# The Debye temperature of crystals that contain titanium and the closest match to a target

The task is to find, among 14 crystals that contain titanium, one with a Debye temperature of 410.1 K within 20.0 K. Candidates are calculated one by one with HSE06 in the unnamed code. The mean atomic mass of the candidates, known in advance, is listed below.

```
candidate	structure	mean atomic mass (u)
Ti7NbC4	R3m	39.67
TiAlPt2	P4/mmm	116.25
Ti7TaC4	R3m	47.01
ZrTiCu	P4/nmm	67.55
Ti3Co4Pt	R-3m	71.80
ZrTiNi2Ge2	P-4m2	66.96
TiCu2	P6/mmm	58.32
TiPtGe	half-Heusler	105.19
Ti2N2O	Cmc2_1	27.95
TiNbMo2	F-43m	83.17
TiMo3N4	P-3m1	48.97
Ti3GeN4O2	P1	30.43
HfTi3CN3	Pm-3m	47.02
ZrTi3Ni4Ge4	P-43m	63.34
```

Earlier results for crystals that contain titanium show that those with a higher mean atomic mass mostly have a lower Debye temperature. This guides the choice among the candidates.

Starting with TiMo3N4, the result is 810.4 K.

This is too high, so the next candidate has a higher mean atomic mass: TiAlPt2, at 116.25 u. It gives 352.9 K.

The last two results, joined by a straight line, call for a mean atomic mass near 107.84 u. Among those left, TiPtGe (105.19 u) is closest. It gives 345.2 K.

The result for TiPtGe moved away from the target, against the rule of thumb, so the mean atomic mass is not all that counts. To raise the result, a crystal with a lower mean atomic mass is taken: TiNbMo2 (83.17 u). Its result is 324.0 K.

Against the rule of thumb, TiNbMo2 moved the result away from the target. The mean atomic mass alone does not decide the outcome. To raise the result, a crystal with a lower mean atomic mass is taken: ZrTiCu (67.55 u). Its result is 353.3 K.

Since the value lies below the target, TiCu2 is chosen next for its lower mean atomic mass of 58.32 u. It yields 404.9 K.

This is the crystal that was looked for, and the search stops here.